Our question is simple to state: what biaxial strain in the (001) plane brings the density of Mn2ZnCdTe4 (Cm) to 5.446 g/cm³, to within 0.009 g/cm³? Calculations with PBEsol in VASP 6.6.1 will tell us. Runs are available at -2, -1, 0, +1 and +2 % and at no other settings.

To begin, we try 0 %. The result is 5.398 g/cm³.

It helps to recall that stretching a crystal usually lowers its density. With the value too low, this points us toward -1 %, which gives 5.443 g/cm³.

This result is close enough to the target, so the search stops after two runs.